Finding the biaxial strain in the (110) plane that gives Ti2CO2 (I-4m2) the wanted volume per atom

Calculations with VASP at the PBE+D3(BJ) level are employed to determine the biaxial strain in the (110) plane at which the volume per atom of Ti2CO2 (I-4m2) equals 12.9 Å³ within 0.1 Å³. Calculations are available only at -2.4, -1.2, 0, +1.2 and +2.4 %, so the answer has to be drawn from these settings.

A calculation at 0 % provides the starting value of 12.6 Å³. The result so far was too low, and since stretching a crystal usually gives it more volume, the next run used +1.2 %, which gave 12.7 Å³. On a linear estimate the target lies at about +3.6 %, and at +2.4 %, the nearest setting available, one obtains 12.9 Å³. The result is therefore close enough to the target, and the search concluded after three runs.